Target: an electron affinity of 4.84 eV, within 0.20 eV. Candidates: 10 films that contain oxygen. Method: HSE06@PBE in GPAW 26.7.0, one candidate per run. Before these calculations, all structures had been relaxed with r2SCAN. Each candidate has a band gap from earlier calculations. These are listed below.

| candidate | crystal structure | film | band gap (eV) |
|---|---|---|---|
| YAuO2(10-10) | P6_3/mmc | 12.2 Å | 3.4 |
| ZrGeO4(010) | Cmmm | 6.7 Å | 3.7 |
| HfO2(100) | Pca2_1 | 10.4 Å | 6.0 |
| MgSiO3(0001) | R-3 | 18.3 Å | 5.4 |
| HfSnO4(100) | Cmmm | 6.8 Å | 3.4 |
| PbSO3(010) | P2_1/m | 10.8 Å | 4.2 |
| Ta2O5(010) | Cmmm | 13.0 Å | 2.8 |
| Ba2MgSO6(110) | Fm-3m | 5.5 Å | 3.1 |
| GeSnO4(010) | Cmmm | 6.6 Å | 3.0 |
| SrSO3(010) | P2_1/m | 10.5 Å | 5.4 |

For films that contain oxygen, earlier results link a larger band gap to a smaller electron affinity in most cases. Candidates are chosen with this in mind.

The first candidate is MgSiO3(0001). Its electron affinity comes out as 0.88 eV.

The result falls short of the target. Next comes GeSnO4(010), whose band gap is smaller at 3.0 eV. Result: 6.07 eV.

Fitting a straight line to the last two points places the target near a band gap of 3.6 eV. ZrGeO4(010), with 3.7 eV, is nearest among those left and yields 5.12 eV.

By a linear estimate, the target corresponds to a band gap of about 3.9 eV. Among the remaining crystals, PbSO3(010) at 4.2 eV is closest. It gives 2.71 eV.

The search ended without a match. From the results so far and the search rule, the wanted crystal should have a band gap between 3.7 eV and 4.2 eV. No untried candidate lies in that range. Closest result: ZrGeO4(010), with 5.12 eV.